## Determination of the biaxial strain in its plane at which Ge2TeSe (single layer) attains a prescribed mean nearest-neighbour distance

For Ge2TeSe (single layer), the biaxial strain in its plane is sought at which the mean nearest-neighbour distance equals 2.5975 Å within a tolerance of 0.0005 Å. The calculations are done with LDA in CP2K 2026.2. Only the settings 0, +1.5, +3 and +6 % are available for the runs.

The first run, at 0 %, gives 2.6084 Å. The first run, at the extreme setting, gave a value that was too high, which leaves only one direction open. The run at +3 % comes next and yields 2.6045 Å. The last step was in the right direction but not large enough, and the next run, at +6 %, gives 2.5978 Å. The target is thus met within the tolerance, and the search concludes after three runs.